A target elastic constant C33 among crystals of two elements

Which of 11 crystals of two elements has an elastic constant C33 of 177 GPa, within 20 GPa? The elastic constant C33 is calculated with PBEsol in the unnamed plane-wave code, one candidate at a time.

For each candidate, the volume per atom comes from earlier calculations. They are listed below.

```
candidate  structure  volume per atom (Å³)
Hf5Se4          I4/m                20.547
GePb4           R-3m                37.271
ZnCo          P6/mmm                13.804
Al2Co         I4/mmm                12.557
NbW8          I4/mmm                15.860
Al2O3           R-3c                 8.562
MoSi2         I4/mmm                13.266
Zr3C2          P-3m1                15.283
SiO2          rutile                 7.855
TiS           P4/nmm                14.771
TaPd3         I4/mmm                14.930
```

For crystals of two elements, the volume per atom and the elastic constant C33 tend to move in opposite directions. Earlier results show that a larger volume per atom mostly means a lower elastic constant C33. The search follows that hint.

The search opens with NbW8. Its elastic constant C33 is 530 GPa. The result is too high. The next pick is GePb4, with a larger volume per atom of 37.271 Å³. It returns 50 GPa. The result falls short. We turn to a crystal with a smaller volume per atom: Hf5Se4, at 20.547 Å³. Its result is 171 GPa. The result falls within the tolerance. This is the crystal the search set out to find.